SevenNet-0 calculations in SevenNet are used to identify, among 11 crystals that contain sulfur, a crystal whose Young's modulus equals 152.88 GPa within 2.00 GPa. One candidate is calculated at a time. The following table lists the candidates together with their volume per atom, taken from earlier calculations.

| candidate | structure | volume per atom (Å³) |
|---|---|---|
| Cs2Sc2SO3 | R-3m | 27.6 |
| Hg2SeS | P-4m2 | 28.9 |
| CdAg2GeSe2S2 | Fmm2 | 25.6 |
| AlGaCdS4 | P2 | 23.5 |
| Ti3Pb2S2 | R-3m | 20.5 |
| HfSnSO2 | P4/mmm | 17.1 |
| ScGa2InS6 | R3 | 20.3 |
| BaPbS2 | R-3m | 30.3 |
| Mg3CdTe2S2 | Cmm2 | 28.8 |
| Cd5S4O | I-4m2 | 24.2 |
| CdS | zinc blende | 26.2 |

In previous results for crystals that contain sulfur, the volume per atom and the Young's modulus tend to move in opposite directions, so a larger volume per atom is taken to indicate a lower Young's modulus when candidates are selected.

For Mg3CdTe2S2, chosen as the starting candidate, the Young's modulus is found to be 36.89 GPa.

As the result is too low, ScGa2InS6 is calculated next, its volume per atom of 20.3 Å³ being smaller. It yields 57.70 GPa.

A smaller volume per atom is sought next because the value is too low, and HfSnSO2, with a volume per atom of 17.1 Å³, gives 152.60 GPa.

With this value, the target of 152.88 GPa is reached, and this crystal was taken as the answer after three runs.